Finding the biaxial strain in the (001) plane that gives BN (zinc blende) a chosen Young's modulus

At which biaxial strain in the (001) plane does the Young's modulus of BN (zinc blende) reach 904.37 GPa, within 6.00 GPa? Calculations with PBEsol in Quantum ESPRESSO 7.5 answer this. We are restricted to the settings -2, -1, 0, +1 and +2 %, since these are the only ones for which calculations can be run.

A first calculation at -2 % yields 935.09 GPa. A value that is too high at the very edge of the range leaves only one side to search. Of the settings on that side, -1 % comes next. It gives 905.32 GPa. This is close enough to the target, and no further run is needed.